PET-OMat-S calculations in UPET 0.3.1 are used to identify, among 13 crystals of space group R3m that contain arsenic, a crystal whose estimated Vickers hardness equals 4.68 GPa within 0.10 GPa. One candidate is calculated at a time. Earlier calculations provide the formation energy of every candidate, and these values are collected below.

| candidate | formation energy (eV/atom) |
|---|---|
| Ga5As4N | -0.18 |
| Ga8SbAs2P5 | -0.33 |
| In4As2PN | -0.02 |
| Ga5AsP4 | -0.40 |
| Ga7As5P2 | -0.35 |
| In7As5P2 | -0.23 |
| Ga2In3As3P2 | -0.24 |
| In4SbAs2P | -0.17 |
| AlGa4As5 | -0.36 |
| Al5Sb3As2 | -0.25 |
| In5Sb3As2 | -0.14 |
| Al7As3P4 | -0.56 |
| AlGa3InAs5 | -0.32 |

Candidates are selected on the basis that, for crystals of space group R3m that contain arsenic, earlier results mostly link a higher formation energy with a lower estimated Vickers hardness.

1. The first candidate, Ga2In3As3P2, yields an estimated Vickers hardness of 4.48 GPa.
2. Since this result is too low, a crystal with a lower formation energy is selected next: Al5Sb3As2, with -0.25 eV/atom, which gives 4.70 GPa.

With this value, the target of 4.68 GPa is reached, and this crystal was taken as the answer after two runs.